To find the pressure that gives InNi2Sb (Immm) a minimum optical phonon frequency of 64 cm⁻¹ within 2 cm⁻¹, I ran PET-OMat-S calculations in UPET. Settings other than 0, 2, 4, 6 and 8 GPa cannot be run.

Run one, at 8 GPa: 92 cm⁻¹. With the first run at the limit of the range giving a value that was too high, every remaining setting lies on one side of it. Next in line was 6 GPa, which gave 85 cm⁻¹. A linear estimate through the last two runs gives about 0.0 GPa. 0 GPa is the nearest setting there, with 50 cm⁻¹. From a straight line through the last two points, the target falls at about 2.4 GPa. At 2 GPa, the nearest setting, the result is 64 cm⁻¹. That is close enough to 64 cm⁻¹, so no further runs are needed.